Here is the search for a minimum direct gap of 0.85 eV, within 0.08 eV, among 14 crystals that contain selenium. The minimum direct gap was calculated for one candidate at a time, with B3LYP in PySCF 2.15.1. For the geometries, I used structures that had been relaxed with PBEsol beforehand. The mean atomic mass of every candidate is already known and is listed below.

```
candidate           mean atomic mass (u)
Cd2TeSe (R3m)                      107.8
ZnCdSe2 (P3m1)                      83.9
Zn2SeS (P3m1)                       60.4
ZnSe (wurtzite)                     72.2
K3BaSe2Cl (P4/mmm)                  64.0
CdHg2Se3 (Imm2)                    125.1
CdHgSeS (P3m1)                     106.0
K3BaSe2I (P4/mmm)                   77.1
PbSe (rock salt)                   143.1
Y2CdSe4 (P3m1)                      86.6
Cd2HgSe3 (P3m1)                    110.4
ScAgSe2 (P-3m1)                     77.7
Pb4Te2SeS (R3m)                    149.4
Zn4SeS3 (Pm)                        54.6
```

Within crystals that contain selenium, earlier results point to a smaller minimum direct gap for those with a higher mean atomic mass in most cases, so I used that as a guide.

For ZnCdSe2, the first candidate, the minimum direct gap came out as 1.93 eV.

Since the result is above the target, I picked CdHg2Se3, whose mean atomic mass is higher, at 125.1 u. It came out at 0.35 eV.

A straight line through the last two results puts the target at a mean atomic mass of about 112.1 u. Of those left, Cd2HgSe3 comes nearest with 110.4 u, and it gave 0.99 eV.

No luck, I'm sorry to say. The search is done, and whilst the results and the guiding rule suggest a mean atomic mass somewhere from 110.4 u to 125.1 u, there isn't an untried candidate within those bounds. Of everything tested, Cd2HgSe3 came nearest, at 0.99 eV.